A search among crystals that contain aluminium for a given minimum direct gap

The goal was to identify which of 9 crystals that contain aluminium has a minimum direct gap of 1.92 eV to within 0.20 eV. For this purpose, the minimum direct gap was calculated with r2SCAN+D3(BJ) in GPAW 26.7.0, one candidate after another. The crystal structures used in these calculations had been relaxed beforehand with PBEsol.

The mean atomic mass of each candidate is already known and is listed in the following table.

| candidate | structure | mean atomic mass (u) |
|---|---|---|
| Al3GaAs2N2 | P-4m2 | 41.1 |
| AlIn2P3 | Imm2 | 58.3 |
| LiZnAlF6 | P312 | 23.7 |
| AlBP2 | P3m1 | 24.9 |
| GaAlN2 | P-4m2 | 31.2 |
| AlNO4 | I-4 | 17.5 |
| Al3As2N | I-4m2 | 40.8 |
| AlSb | wurtzite | 74.4 |
| Al4SbAs3 | P3m1 | 56.8 |

Since earlier results for crystals that contain aluminium show that a smaller minimum direct gap is mostly found where the mean atomic mass is higher, the search was directed accordingly.

The initial calculation, for LiZnAlF6, gives 7.16 eV. This is above the target, so we turned to a crystal with a higher mean atomic mass, namely AlIn2P3 (58.3 u), which gives 1.88 eV. The crystal thus meets the target of 1.92 eV within the tolerance and is the one the search was aimed at.